This search concerns Ni2PdPtSi4 (Pm). We want the share of Si replaced by Ge at which its volume per atom is 14.21 Å³, within 0.07 Å³. All runs use PBEsol in VASP 6.6.1. Only the settings 0, 25, 50, 75 and 100 % can be used for the runs.

First we calculate at 25 %. This gives 13.57 Å³.

Too low. With only one run, the direction is unknown. So we try 0 % next and get 13.25 Å³.

A straight line through the last two runs reaches the target at about 75 %. The nearest available setting is 75 %. It gives 14.24 Å³.

This is within the tolerance, so the search ends.

The next table shows every run described above, in order.

```
share replaced (%)  volume per atom (Å³)
25                                 13.57
0                                  13.25
75                                 14.24
```